To find which of 10 crystals that contain aluminium reaches a maximum zone-centre phonon frequency without LO shift of 648 cm⁻¹ (within 10 cm⁻¹), I calculated candidates one after the other using MACE-MPA-0 in MACE.

I have listed the mean nearest-neighbour distance for every candidate below, as known from earlier calculations.

| candidate | mean nearest-neighbour distance (Å) |
|---|---|
| Al5Sb2P3 (R3m) | 2.45 |
| Al2Rh (P4/mmm) | 2.54 |
| Ti2Al6Co2NiCu (Pmm2) | 2.57 |
| Al2Ga3InN6 (Cm) | 1.94 |
| TiAlNiCu (F-43m) | 2.58 |
| AlGa3Ag4O8 (P-3m1) | 2.04 |
| Al2Co2CuIr (P-4m2) | 2.45 |
| ScAl2InS6 (R3) | 2.45 |
| Al3Co2 (P-3m1) | 2.43 |
| Mn2Al2GaGe (P4mm) | 2.53 |

Among crystals that contain aluminium, a larger mean nearest-neighbour distance has mostly gone with a lower maximum zone-centre phonon frequency without LO shift in earlier results. That steered which candidate I picked next.

Al2Co2CuIr came first and gave 376 cm⁻¹. To bring the value up, I chose AlGa3Ag4O8, with a smaller mean nearest-neighbour distance of 2.04 Å, and it gave 648 cm⁻¹. That puts it within the tolerance, so I stopped the search with this crystal.